Among 10 crystals that contain palladium, a crystal with a longitudinal speed of sound of 3.19 km/s, within 0.06 km/s, is sought. The candidates are calculated individually with PBE in SIESTA 5.4.2. The table below lists the mean nearest-neighbour distance of each candidate, taken from previous calculations.

```json
[
  {"candidate": "PdO (P4_2/mmc)", "mean nearest-neighbour distance (Å)": 2.06},
  {"candidate": "AgPd3 (Cu3Au type)", "mean nearest-neighbour distance (Å)": 2.82},
  {"candidate": "Cd3Pd (Cu3Au type)", "mean nearest-neighbour distance (Å)": 2.99},
  {"candidate": "Pd3Sn (Cu3Au type)", "mean nearest-neighbour distance (Å)": 2.86},
  {"candidate": "ZnAlPd (half-Heusler)", "mean nearest-neighbour distance (Å)": 2.57},
  {"candidate": "AlPd (CsCl type)", "mean nearest-neighbour distance (Å)": 2.66},
  {"candidate": "CaPd (CsCl type)", "mean nearest-neighbour distance (Å)": 3.07},
  {"candidate": "PdPt (P4/mmm)", "mean nearest-neighbour distance (Å)": 2.79},
  {"candidate": "Au3Pd (Cu3Au type)", "mean nearest-neighbour distance (Å)": 2.90},
  {"candidate": "ZrPdSn (half-Heusler)", "mean nearest-neighbour distance (Å)": 2.77}
]
```

Among crystals that contain palladium, a larger mean nearest-neighbour distance has in earlier results mostly gone together with a lower longitudinal speed of sound. The search makes use of this tendency. The first result, for PdO, is 5.11 km/s. The result is too high, so a crystal with a larger mean nearest-neighbour distance is taken next: Au3Pd, with a mean nearest-neighbour distance of 2.90 Å. It gives 3.21 km/s. This candidate satisfies the target within the tolerance, which completes the search after two runs.